The question here is which strain along [001] under uniaxial stress brings the minimum direct gap of RbNbO3 (Amm2) to 3.21 eV, within 0.03 eV. We answer it with AM05 calculations in ABINIT. The atomic positions and cell shapes come from an earlier relaxation with PBEsol. The choice is limited to the settings that can actually be calculated, namely -2.4, -1.2, 0, +1.2 and +2.4 %.

The search opens at 0 %, with a result of 2.96 eV. That lies below the target. To see which way to go, a second run is made at +2.4 %, and it gives 3.22 eV. This meets the target of 3.21 eV within the tolerance, so no further runs are needed. In all, the search took two runs. Interpolated between the runs, the precise point for 3.21 eV lies near +2.31 %.